Determination of the share of Hf replaced by Nb at which HfSi (Pnma) attains a specified distance to the site's neighbours

Calculations with PET-OMat-S in UPET 0.3.1 are used to establish the share of Hf replaced by Nb that gives HfSi (Pnma) a distance to the site's neighbours of 2.7144 Å, to within 0.0020 Å. Calculations are available only at the settings 0, 6.25, 12.5 and 25 %.

The initial run is carried out at 6.25 % and gives 2.7300 Å.

The value is above the target, and the direction of change is not yet known, so 12.5 % is tried next. It gives 2.7283 Å.

The direction is correct, but a larger step is needed. At 25 %, a value of 2.7135 Å is found.

Agreement with the target within the tolerance is reached, and the search is closed, three runs having been made.

From interpolation between the runs, about 24.24 % is estimated for exactly 2.7144 Å.